For W2Se3S (P2/m), we need the biaxial strain in the (001) plane at which its mean nearest-neighbour distance comes to 2.4890 Å within 0.0010 Å. We find it with MACE-MPA-0+D3(BJ) runs in MACE. Only the settings -1, 0, +1 and +2 % are available for runs.

The first run, at 0 %, gives 2.4801 Å.

The value so far is too low. Since stretching a crystal usually moves its atoms apart, the next run uses +2 %, which gives 2.4968 Å.

Drawing a straight line through the last two points puts the target near +1.1 %. We run the closest available setting, +1 %, and get 2.4889 Å.

The target of 2.4890 Å is thus met within the tolerance after three runs.